Out of 12 crystals with the Heusler structure, we look for a crystal whose entropy at 298 K comes to 40.88 J/(K·mol of atoms), allowing 0.40 J/(K·mol of atoms). Its entropy at 298 K is computed candidate by candidate with PET-OMAD-S in UPET.

The mean nearest-neighbour distance of every candidate is already known from earlier calculations, as the following table shows.

| candidate | mean nearest-neighbour distance (Å) |
|---|---|
| ScPd2Sn | 2.810 |
| HfInCu2 | 2.736 |
| HfInPd2 | 2.817 |
| HfAlNi2 | 2.609 |
| LiZnCu2 | 2.502 |
| TiNbRu2 | 2.681 |
| LiGa2Ru | 2.590 |
| ScGaCu2 | 2.641 |
| MgCdAg2 | 2.850 |
| HfGaNi2 | 2.600 |
| TiAlNi2 | 2.524 |
| ZrAlNi2 | 2.622 |

For crystals with the Heusler structure, earlier results suggest that the mean nearest-neighbour distance and the entropy at 298 K tend to rise together: a larger mean nearest-neighbour distance mostly comes with a higher entropy at 298 K. This guides the choice of candidates. For the first candidate, ZrAlNi2, the entropy at 298 K is found to be 33.77 J/(K·mol of atoms). Being below the target, the result points toward a larger mean nearest-neighbour distance, so we calculate ScPd2Sn (2.810 Å) and find 41.15 J/(K·mol of atoms). Because this result meets the target of 40.88 J/(K·mol of atoms) within the tolerance, this crystal is the one the search was after.